Crystals of four elements: a search by minimum direct gap

The candidates are 12 crystals of four elements. The goal is a minimum direct gap of 0.822 eV, within 0.100 eV. We calculate the minimum direct gap of one candidate after another, with PBEsol in Quantum ESPRESSO 7.5. We already have the volume per atom of each candidate from earlier calculations. They are listed below.

| candidate | volume per atom (Å³) |
|---|---|
| TlSn2SbO6 (Amm2) | 13.78 |
| Ga2InAs2P (I-4m2) | 23.51 |
| KLiTa2O6 (R32) | 11.96 |
| Ba3ZrTi2O9 (P4mm) | 13.35 |
| NaAgB2H8 (P3m1) | 11.14 |
| Al2BAsP2 (I-4m2) | 17.95 |
| ZrAl2PbO6 (I-42m) | 10.28 |
| LaScInN3 (Imm2) | 14.48 |
| ScAgPt3O8 (R3m) | 12.37 |
| AlGaAsP (Cm) | 21.48 |
| ScAl2BN4 (Pm) | 9.94 |
| Ga5InAs3P3 (Pm) | 22.19 |

Earlier results for crystals of four elements show that a larger volume per atom mostly goes with a smaller minimum direct gap. We use this to choose.

The first candidate is Ga2InAs2P. Its minimum direct gap comes out as 0.345 eV. The result is below the target. We pick a crystal with a smaller volume per atom. This is AlGaAsP, at 21.48 Å³. It gives 1.478 eV. The last two results give a straight line. The target lies at a volume per atom of about 22.66 Å³. Of the candidates left, Ga5InAs3P3 is closest (22.19 Å³). It gives 0.599 eV. Answer: none. After three runs, the wanted volume per atom should fall between 21.48 Å³ and 22.19 Å³. None of the remaining candidates has a volume per atom in that interval. The nearest result was Ga5InAs3P3's, at 0.599 eV.